We want the pressure at which Ba2TiPbO6 (P4/mmm) has a change in volume per atom of -3.76 %, give or take 0.30 %. To find it we run r2SCAN calculations with the unnamed plane-wave code. What we have to work with is a fixed set of settings, namely 2.5, 5, 7.5 and 10 GPa.

First we try 7.5 GPa. That gives -4.48 %. Too low, but one run alone doesn't show the direction, so we try 5 GPa next and get -3.12 %. Neither neighbouring setting does the job. The result for 5 GPa and the one for 7.5 GPa bracket the target of -3.76 %, but both are outside the tolerance, so the search stops without a match. The nearer one is 5 GPa, at -3.12 %, and interpolating linearly between them puts the target at about 6.2 GPa.